# Determination of the thickness of a film with (101) faces at which Ni2Pd (I4/mmm) attains a target mean nearest-neighbour distance

The aim was to find the thickness of a film with (101) faces for which the mean nearest-neighbour distance of Ni2Pd (I4/mmm) equals 2.507 Å to within 0.002 Å. To this end, MEAM calculations were run with LAMMPS 22 Jul 2025. Only the settings 5.2, 7.7, 10.3 and 12.9 Å can be used for the runs.

The starting point was 5.2 Å, for which 2.472 Å was found. A value below the target was obtained in the first run, which used a setting at one end of the range. The search is therefore continued on the one remaining side, with 7.7 Å. The result is 2.489 Å.

The previous change proved too small. Proceeding in the same direction, a run at 10.3 Å was carried out and yielded 2.498 Å. The direction of the last step was correct, but a larger change was required. At 12.9 Å, 2.506 Å was obtained. The tolerance is met, and the search is concluded with four runs in total.